**Setting the ionisation energy of Ga3SbAs2 (P3m1) through the thickness of a film with (11-20) faces**

The aim here is to find the thickness of a film with (11-20) faces at which Ga3SbAs2 (P3m1) has an ionisation energy of 4.75 eV, within 0.02 eV, using PBE calculations in GPAW 26.7.0. Only the settings 4.2, 6.3, 8.4 and 10.4 Å are available for runs in this workflow.

Starting at 4.2 Å gives a value of 5.11 eV. The first run used a setting at the end of the available range, and its result was too high. Only settings on one side therefore remain, and the next to try is 6.3 Å, which gives 4.90 eV.

The change was in the right direction but too small, so we go further, to 10.4 Å, which yields 4.76 eV. The value of 4.76 eV at 10.4 Å is within tolerance, so the search is complete after three runs.